We want the film height of Pt3SeS5 (single layer) to come to 2.54 Å, give or take 0.01 Å, and we look for the biaxial strain in its plane that does this. Each run is a PBEsol calculation in GPAW 26.7.0. The available settings are 0, +0.75, +1.5 and +2.25 %, and no others can be used for a run.

The first run, at 0 %, gives 2.57 Å. The first run used a setting at one end of the range, and its value came out too high. That leaves only settings on one side, so the next run uses +1.5 %, which gives 2.51 Å. From the last two runs, a straight line suggests +0.75 %. We take the nearest available setting, +0.75 %, and obtain 2.54 Å. That is within the tolerance, and the search ends here.